Searching over the share of Ti replaced by Sc for a wanted lattice parameter a of TiN (rock salt)

Here we search for the share of Ti replaced by Sc that gives TiN (rock salt) a lattice parameter a of 4.2364 Å, to within 0.0020 Å. The calculations are done with mBEEF, using VASP. Before we look for an answer, keep in mind that calculations can only be run at a fixed set of settings, namely 0, 3.7, 6.25 and 12.5 %.

To start, we run the calculation at 6.25 %. It gives 4.2418 Å.

This is too high. From one run alone we cannot tell which way to move, so a second run is made at 0 %. It gives 4.2234 Å.

The last two runs define a straight line, and that line reaches the target near 4.4 %. The closest setting on offer is 3.7 %. It gives 4.2355 Å.

That result lies within the tolerance, and we can stop here. The search took three runs.